Question: at which share of S replaced by Se does the electronic permittivity of In2S3 (Cc) reach 6.43, within 0.04? We answer this with r2SCAN calculations in the unnamed code. Runs are only possible at 33.3, 66.7, 83.3 and 100 %.

The first run, at 33.3 %, gives 5.80. The opening run used one end of the settings. Its value is below what we want. Only the settings on one side can help now. With 83.3 %, the result is 6.43. This value is close enough to the target of 6.43. The search took two runs.